At which pressure does the lattice parameter a of TiMoN2 (R-3m) reach 2.987 Å, within 0.002 Å? Calculations with r2SCAN in VASP 6.6.1 answer this question. Runs are restricted to 0, 3, 6 and 12 GPa, and no intermediate settings can be computed.

The search begins at 0 GPa, which gives 2.997 Å.

It is known that pressure usually shortens the lattice parameters. As the current value is too high, the next setting is 6 GPa, and it gives 2.978 Å.

A straight line through the last two runs reaches the target at about 3.2 GPa. The nearest available setting is 3 GPa, which gives 2.987 Å.

Since the result falls within the tolerance of the target, the search ends.